# Finding the strain along [0001] under uniaxial stress that gives Al3Pt2 (P-3m1) a chosen uniaxial stress

At which strain along [0001] under uniaxial stress does the uniaxial stress of Al3Pt2 (P-3m1) reach 4.359 GPa, within 0.600 GPa? Calculations with LDA in SIESTA answer this. Calculations are available only at -2.4, -1.2, +1.2 and +2.4 %.

The first run is made at +1.2 %. The result is 3.076 GPa.

The result so far was too low. Since more stretching needs more tensile stress, the next run used +2.4 %. It gave 5.843 GPa.

The results for +1.2 % and +2.4 % lie on either side of the target of 4.359 GPa. These two settings are neighbours, so no setting between them is available. Neither result is within the tolerance. The nearer one is +1.2 %, at 3.076 GPa. A straight line between them gives about +1.8 %.